# Search for the pressure that gives PdS (P4_2/m) a target volume per atom

The question is at which pressure the volume per atom of PdS (P4_2/m) reaches 16.07 Å³, within 0.07 Å³. Calculations with r2SCAN in GPAW answer it. No runs can be made at settings other than 0, 3, 6 and 12 GPa.

A first run at 0 GPa gives 17.41 Å³. Status: the value is too high. Known relation: pressure lowers the volume per atom. Next setting: 6 GPa. Result: 16.67 Å³. A straight line through the last two runs reaches the target at about 10.9 GPa. The nearest available setting is 12 GPa. It gives 16.08 Å³. The tolerance is met. The search concludes with three runs in total.